Which biaxial strain in the (010) plane gives Nb2Al3CuRu4 (Amm2) the density we want?

At which biaxial strain in the (010) plane does the density of Nb2Al3CuRu4 (Amm2) reach 8.525 g/cm³, within 0.020 g/cm³? I answer this with PET-MAD-S 1.6 calculations in UPET 0.3.1. I can only run the calculations at -1.6, -0.8, 0, +0.8 and +1.6 %, so the answer must be picked from these settings.

I start at 0 % and get 8.486 g/cm³. With the value too low, I look at what we know: stretching a crystal usually lowers its density. This points me to -0.8 %, and that run gives 8.562 g/cm³. No setting reaches the target within the tolerance. The neighbouring settings -0.8 % and 0 % give results on either side of 8.525 g/cm³, but neither is close enough. The closest is -0.8 %, with 8.562 g/cm³. A straight line between the two results reaches 8.525 g/cm³ at about -0.41 %.